Question: at which share of Al replaced by In does the lattice parameter a of MgAl (R-3m) reach 3.2624 Å, within 0.0200 Å? We answer this with PBEsol calculations in VASP. Only the settings 0, 25, 50, 75 and 100 % are available for runs.

At 50 %, the first calculation gives 3.1888 Å. The value is below the target. To find the direction, a second run is made at 0 %. The result is 3.0143 Å. The last two runs suggest, by a straight line, a setting of about 71 %. The closest we can use is 75 %. It gives 3.2631 Å. This matches 3.2624 Å within the tolerance. No further runs are needed.